**Finding the strain along [001] under uniaxial stress that gives TiW (Cmmm) a chosen volume per atom**

Let me now determine at which strain along [001] under uniaxial stress the volume per atom of TiW (Cmmm) equals 17.13 Å³ to within 0.02 Å³. I calculate it with EAM, running LAMMPS. For this question I work with the settings 0, +1.2, +2.4 and +3.6 % only, because those are the ones at which a run can be done.

The first run, at 0 %, gives 16.79 Å³. The value so far is too low. Since stretching a crystal usually gives it more volume, I move to +1.2 %, which gives 16.90 Å³. Drawing a straight line through the last two results, I expect the target near +3.7 %. I take the closest available setting, +3.6 %, and get 17.14 Å³. The result lies within the tolerance of the target, so I am done after three runs.